# Tuning the volume per atom of Zr3Hf3O2 (C2) by changing the biaxial strain in the (001) plane

The task: find the biaxial strain in the (001) plane at which Zr3Hf3O2 (C2) has a volume per atom of 17.268 Å³, give or take 0.040 Å³. Calculations with PBEsol, run in VASP, will answer it. For this question, the allowed settings are -2, -1, 0, +1 and +2 %. A run at any other setting is not possible.

To begin, a run at 0 % yields 17.037 Å³. So far the value is too low. Since stretching a crystal usually gives it more volume, the next setting should lie on the side this points to, so we try +1 %. It gives 17.252 Å³. With 17.252 Å³ at +1 %, we have reached the target. The search took two runs.